**Finding the right strain along [100] under uniaxial stress for the volume per atom of Fe3P2O10 (C2/m)**

The goal is to find the strain along [100] under uniaxial stress at which the volume per atom of Fe3P2O10 (C2/m) comes to 11.947 Å³, give or take 0.010 Å³. The tool for this is MACE-MPA-0, run in MACE 0.3.16. The calculations could be run only at -1, 0, +1 and +2 %.

A first run at 0 % returns 11.876 Å³. A known effect guides the next step: stretching a crystal usually gives it more volume. The value so far is too low. So the search moves to +1 %. That run gives 11.950 Å³. The value falls within the tolerance. With two runs, the search is complete. Interpolating between the calculated points gives about +0.96 % for exactly 11.947 Å³.